# The maximum zone-centre phonon frequency without LO shift of crystals of four elements: a search for a given value

Which of 14 crystals of four elements has a maximum zone-centre phonon frequency without LO shift of 767.4 cm⁻¹, within 20.0 cm⁻¹, is examined here with PET-OMat-S in UPET 0.3.1, the maximum zone-centre phonon frequency without LO shift being calculated for one candidate at a time. Earlier calculations provide the mean nearest-neighbour distance for each candidate, as summarized below.

```
candidate            mean nearest-neighbour distance (Å)
AlGaInN3 (P2_1)                                    1.960
YV3Mn3Ge6 (P6mm)                                   2.570
ScAlSb2O6 (C2/m)                                   1.970
TiCoCu2Se4 (I-42m)                                 2.416
Bi2AsSeCl (I-4m2)                                  3.024
Cs2SnPbCl6 (P4/mmm)                                3.061
GaIn3Sb2As2 (R3m)                                  2.689
Ba2SbAsS6 (Fm-3m)                                  2.680
NaCaAsO4 (Pnma)                                    1.909
La2AlBiO6 (P4/mmm)                                 2.139
TiNb3Al2Cu6 (P-3m1)                                2.630
TiAgIrMo (Pmm2)                                    2.771
Cs2MnFeS4 (Imm2)                                   2.509
InPd4Sn2Sb (I4/mmm)                                2.749
```

Earlier results indicate that, within crystals of four elements, the maximum zone-centre phonon frequency without LO shift mostly falls as the mean nearest-neighbour distance rises: those with a larger mean nearest-neighbour distance have a lower maximum zone-centre phonon frequency without LO shift. The search was directed on this basis.

Calculation of Cs2SnPbCl6 as the first candidate yields 226.4 cm⁻¹. The result lies below the target. Accordingly, TiCoCu2Se4, whose mean nearest-neighbour distance of 2.416 Å is smaller, is calculated next and gives 293.0 cm⁻¹. To raise the result, a crystal with a smaller mean nearest-neighbour distance is selected: NaCaAsO4 (1.909 Å). Its calculation yields 839.7 cm⁻¹. The last two results, joined by a straight line, indicate a mean nearest-neighbour distance of approximately 1.976 Å. The candidate closest to this, ScAlSb2O6 (1.970 Å), gives 812.6 cm⁻¹. The result lies above the target. Accordingly, La2AlBiO6, whose mean nearest-neighbour distance of 2.139 Å is larger, is calculated next and gives 773.1 cm⁻¹. This crystal meets the target within the tolerance and is thus the one being looked for.